Cs2O (R-3m): the biaxial strain in the (0001) plane that gives an electronic permittivity of 4.044 within 0.007 is sought. Each run uses r2SCAN in the unnamed plane-wave code. Runs are possible only at -1.2, 0, +1.2 and +2.4 %.

At -1.2 % the result is 4.092.

Starting at an end of the range gave a value that was too high. That leaves settings on one side only. The next run uses +1.2 % and gives 3.996.

Straight-line estimate: 0.0 %. Next run at 0 %, the nearest available, returns 4.043.

This is within tolerance of the target, so the search ends.

For reference, the full sequence of runs is collected in the following table.

| strain (%) | electronic relative permittivity |
|---|---|
| -1.2 | 4.092 |
| 1.2 | 3.996 |
| 0 | 4.043 |